Goal: find the biaxial strain in the (0001) plane at which Zr3SeS5 (R3) has a maximum zone-centre phonon frequency without LO shift of 342.1 cm⁻¹, give or take 0.8 cm⁻¹. Method: HSE06+D3 in VASP 6.6.1. The settings we could run are -1, -0.5, 0, +0.5 and +1 %. Nothing in between was computed.

The first calculation, at 0 %, gives 334.4 cm⁻¹.

The value is below the target, but one run says nothing about the slope. A second run at +0.5 % gives 330.4 cm⁻¹.

Drawing a straight line through the last two results puts the target near −0.96 %. I ran the nearest setting, −1 %, and got 342.3 cm⁻¹.

This one is inside the tolerance, and the search ends with three runs.